The task is to pick, from 8 crystals of space group Pnnm that contain sulfur, one with a density of 8.98 g/cm³, allowing 0.05 g/cm³ either way. The density of each candidate is calculated with SevenNet-l3i5 in SevenNet, one at a time. Here are the candidates with their mean atomic mass, which is known in advance.

| candidate | mean atomic mass (u) |
|---|---|
| Ba2SO | 80.7 |
| RuS2 | 55.1 |
| OsS2 | 84.8 |
| RhS2 | 55.7 |
| MnS2 | 39.7 |
| FeS2 | 40.0 |
| GaS | 50.9 |
| La4S3N2 | 75.5 |

Among crystals of space group Pnnm that contain sulfur, earlier results show that the density is mostly higher when the mean atomic mass is higher. This guided which candidate we tried.

The first candidate is Ba2SO, and its density comes out as 4.76 g/cm³. That lies below the target, so we move to OsS2, which has a higher mean atomic mass of 84.8 u. The calculation gives 8.98 g/cm³. With this result the crystal meets the requirement, and the search stops.